Selecting by band gap among crystals that contain selenium

Among 13 crystals that contain selenium, I wanted to find one with a band gap of 0.541 eV, allowing 0.020 eV. Rather than calculating all of them, I computed the band gap with PBE+D3(BJ) in Quantum ESPRESSO for one candidate after another.

The table below gives the formation energy for each candidate, as obtained in earlier calculations.

\begin{tabular}{lrr}
\hline
candidate & structure & formation energy (eV/atom) \\
\hline
Ga4Au4Se7S & P3m1 & -0.07 \\
GeBiSbSe4 & R3m & -0.09 \\
In2Se3 & Imm2 & -0.48 \\
Al2SeS & P-3m1 & -0.78 \\
InSb3Se3S3 & R3m & -0.36 \\
Sb4SeS5 & Cm & -0.33 \\
AlGa3In4Se6S2 & P3m1 & -0.54 \\
CuBiSe2 & Pmmn & -0.19 \\
InSbSe3 & R3m & -0.39 \\
Bi4TeSe2S3 & P2/m & -0.37 \\
Li4Ga4Se7S & P3m1 & -0.63 \\
CuSe & NiAs type & -0.05 \\
BiSe & P2\_1/c & -0.19 \\
\hline
\end{tabular}

Among crystals that contain selenium, a higher formation energy has mostly gone together with a smaller band gap in earlier results, and I let this guide my choice.

For GeBiSbSe4, the first candidate, I obtain 0.000 eV. Too low. The next choice is therefore In2Se3, with a lower formation energy of -0.48 eV/atom. Its result is 0.184 eV. This is too low, so I turned to a crystal with a lower formation energy: Al2SeS, whose formation energy is -0.78 eV/atom. It gives 1.224 eV. On a linear estimate, the target corresponds to a formation energy of about -0.58 eV/atom. Among the candidates not yet tried, AlGa3In4Se6S2 is closest with -0.54 eV/atom. Its result is 0.539 eV. AlGa3In4Se6S2 meets the target of 0.541 eV with 0.539 eV, after four runs.